Our goal is a crystal with a volume per atom of 14.042 Å³, allowing 0.100 Å³ either way. There are 10 crystals that contain oxygen to choose from, and each calculation, done with MACE-MPA-0 in MACE, covers one of them.

The candidates and their known mean atomic mass are as follows.

```
candidate           mean atomic mass (u)
SrZr3O6 (R32)                         46
In2O3 (R3m)                           56
Zn6SnO7 (Imm2)                        44
Sc2AlBiO6 (Cm)                        42
NaLiFe4O6 (P-3m1)                     29
SrCaMg2O8 (P-1)                       25
La3LuO6 (R-3)                         69
Al4Si2GeSnO14 (Cm)                    26
NbO2 (C2/m)                           42
HfSnPb2O6 (Pmm2)                      81
```

This trend holds for crystals that contain oxygen in earlier results: a higher mean atomic mass mostly comes with a larger volume per atom. It helps us decide which candidate to try.

1. The first candidate is SrCaMg2O8. Its volume per atom comes out as 12.009 Å³.
2. Since the result is too low, SrZr3O6 comes next. Its mean atomic mass of 46 u is higher. The calculation gives 13.576 Å³.
3. Drawing a straight line through the last two points, we expect the target near a mean atomic mass of 52 u. The closest candidate left is In2O3, at 56 u. Its result is 13.984 Å³.

This crystal meets the target, and we have found it after three runs.